## Finding the shear strain between [110] and [001] that gives Rh (fcc) a chosen electron mean free path at 300 K

The aim here is to find the shear strain between [110] and [001] at which the electron mean free path at 300 K of Rh (fcc) comes to 7.33 nm, within 0.05 nm. Each step is an r2SCAN calculation run in the unnamed plane-wave code. Calculations are available only at 0, +2.25, +4.5 and +6.75 %, so the answer has to be one of these settings.

A first calculation at 0 % yields 7.78 nm. Too high at the outermost setting: the remaining candidates all lie on one side. Moving to +4.5 %, we obtain 7.35 nm. This lies within the tolerance, so 7.33 nm counts as reached after two runs in total.